**Strain along [11-20] under uniaxial stress and the band gap of W3MoSe2S6 (P3m1)**

The task is to find the strain along [11-20] under uniaxial stress that brings the band gap of W3MoSe2S6 (P3m1) to 0.447 eV. A deviation of up to 0.010 eV is accepted. We use PBE+D3(BJ) in GPAW. The calculations can be done at -1.5, 0, +1.5 and +3 % only.

At 0 %, the first run yields 0.670 eV.

The value is too high. A single run gives no direction, so we try +3 %. The result is 0.445 eV.

This is within the tolerance, and the search ends.

Between the runs, the value should equal 0.447 eV at about +2.97 %.